The question is which biaxial strain in the (0001) plane gives Zn2CdHgTe4 (R3m) a mean nearest-neighbour distance of 2.692 Å, to within 0.001 Å, and it is answered by PBEsol calculations in VASP. Here the available settings are 0, +0.75, +1.5 and +2.25 %, and results exist for no others.

A first calculation at +0.75 % yields 2.697 Å.

As the value we have is too high, we use the fact that stretching a crystal usually moves its atoms apart to decide where to go next. This points to 0 %, for which the calculation gives 2.692 Å.

Since this lies within the tolerance of the target value, we stop here, having made two runs in total.